### The Fermi velocity of crystals that contain rhenium: a search for a given value

This search aimed to find, among 10 crystals that contain rhenium, one whose Fermi velocity came within 0.1 ×10⁵ m/s of 4.3 ×10⁵ m/s. Each candidate was calculated in turn with r2SCAN using VASP. These calculations were based on structures that had earlier been relaxed with PBE.

The search made use of the mean atomic mass, known for every candidate, as listed in the following table.

```
candidate,structure,mean atomic mass (u)
TiTaRe2,P2/m,150.31
TaNbRe2,P2/m,161.57
ReMo,Cmmm,141.08
ReMo,CsCl type,141.08
TiTaRe2,Heusler,150.31
TaVRe2,P2/m,151.08
CrRe2,P-3m1,141.47
TiRe2Mo,Heusler,129.06
GaNiPtRe,F-43m,127.43
CoRe2Si,F-43m,114.86
```

Earlier results for crystals that contain rhenium showed that those with a higher mean atomic mass mostly had a higher Fermi velocity, and this guided the choice of candidates.

For the first candidate, ReMo (Cmmm), the calculation gave a Fermi velocity of 7.3 ×10⁵ m/s. As the result lay above the target, CoRe2Si was taken next for its lower mean atomic mass of 114.86 u, and it gave 4.1 ×10⁵ m/s. To bring the value up, the search moved to a higher mean atomic mass: GaNiPtRe, with 127.43 u, gave 2.9 ×10⁵ m/s. Contrary to the rule of thumb, GaNiPtRe moved the result away from the target. The mean atomic mass evidently did not decide the outcome on its own, and the search went on. To bring the value up, the search moved to a higher mean atomic mass: TiRe2Mo, with 129.06 u, gave 4.3 ×10⁵ m/s. The search therefore ended with this crystal, which came within the tolerance of the target.